### A step-by-step screen of films with (100) faces that contain fluorine for a wanted surface energy

This search asks which of 9 films with (100) faces that contain fluorine reaches a surface energy of 0.62 J/m², with a tolerance of 0.01 J/m². The calculations use SevenNet-l3i5 in SevenNet and treat the candidates one by one. Before we start, it helps to look at what earlier calculations tell us. The following table gives the mean nearest-neighbour distance for each candidate.

| candidate | crystal structure | film | mean nearest-neighbour distance (Å) |
|---|---|---|---|
| BaClF(100) | P4/nmm | 4.4 Å | 2.7468 |
| ZnPbPF(100) | P4/nmm | 5.9 Å | 2.4057 |
| AlFeF5(100) | Immm | 9.0 Å | 1.8304 |
| Cd2SnF6(100) | I4/mmm | 4.0 Å | 2.2210 |
| MgZnF4(100) | Cmmm | 6.7 Å | 1.9840 |
| CrCuF4(100) | Cmmm | 6.8 Å | 2.0033 |
| CaCdF4(100) | C2/m | 18.7 Å | 2.3658 |
| NaMgF3(100) | Pnma | 5.5 Å | 2.0088 |
| SrZnAsF(100) | P4/nmm | 4.1 Å | 2.4464 |

We can let earlier results guide the search. Among films with (100) faces that contain fluorine, those with a larger mean nearest-neighbour distance have mostly shown a lower surface energy. The first candidate is CrCuF4(100), and the calculation gives a surface energy of 0.58 J/m². Since the result is too low, the next candidate should have a smaller mean nearest-neighbour distance. MgZnF4(100), at 1.9840 Å, gives 0.41 J/m². The rule of thumb did not work for MgZnF4(100), whose result lies further from the target. The mean nearest-neighbour distance is evidently not the whole story, and we keep searching. Since the result is too low, the next candidate should have a smaller mean nearest-neighbour distance. AlFeF5(100), at 1.8304 Å, gives 0.62 J/m². This crystal therefore meets the target of 0.62 J/m² within the tolerance, and the search stops after three runs.